## Thickness of a hydrogen-capped film with (11-20) faces as a route to a target ionisation energy in Ge (P6_3/mmc)

Calculations with r2SCAN in VASP are used to find the thickness of a hydrogen-capped film with (11-20) faces at which Ge (P6_3/mmc) has an ionisation energy of 5.577 eV. A deviation of up to 0.050 eV is accepted. The available settings are 4, 6, 8 and 10 Å, and no others can be run.

The first setting is 6 Å, and it gives 5.084 eV. The result is too low, but a single run does not show the direction. The next run, at 10 Å, gives 4.569 eV.

The last step went the wrong way. The next run is on the other side, at 4 Å, and gives 5.552 eV. That lies within the tolerance around the target of 5.577 eV. The search stops here.